Question: at which strain along [001] under uniaxial stress does the volume per atom of Mg4Zn3O7 (Cm) reach 9.80 Å³, within 0.01 Å³? The answer is obtained from SevenNet-l3i5 calculations in SevenNet. Calculations are available only at -3, -1.5, 0, +1.5 and +3 %.

Starting at 0 %, the value obtained is 9.88 Å³. The result is too high. The next setting, -3 %, was taken on the side indicated by the fact that stretching a crystal usually gives it more volume. It gave 9.73 Å³. By a linear estimate from the two latest runs, the target lies at about -1.6 %. The run is made at -1.5 %, the nearest possible setting, and gives 9.80 Å³. This is within the tolerance of the target, and the search ends.